Finding the biaxial strain in the (001) plane that gives Na3AlSeC (Ima2) a chosen minimum direct gap

At which biaxial strain in the (001) plane does the minimum direct gap of Na3AlSeC (Ima2) equal 0.907 eV, within 0.006 eV? Calculations with WC in SIESTA 5.4.2 settle it. Relaxation of the structures was done first, with PBEsol. Settings are fixed in advance. They are -2, -1, 0, +1 and +2 %, and runs are possible at these only.

A first calculation at 0 % gives 0.936 eV. The value is too high. With only one run, the right direction is unclear. The second run, at −1 %, gives 0.967 eV. The last two runs suggest, on a straight line, a setting of about +0.9 %. The nearest available one is +1 %. At +1 %, the value is 0.905 eV. The result meets the target of 0.907 eV within the tolerance. The search stops after three runs.